# Target in-plane stress of YB3O6 (Ibam) by varying the biaxial strain in the (100) plane

We searched for the biaxial strain in the (100) plane that brings the in-plane stress of YB3O6 (Ibam) to 4.82 GPa within 0.90 GPa, using PET-OMat-S in UPET. The calculations are limited to -2.4, -1.2, +1.2 and +2.4 %.

A first calculation at -1.2 % yields -4.81 GPa.

The value so far is too low. Since more stretching needs more tensile stress, the next setting is +1.2 %, which gives 4.23 GPa. The target, 4.82 GPa, is met within tolerance, and the search ends.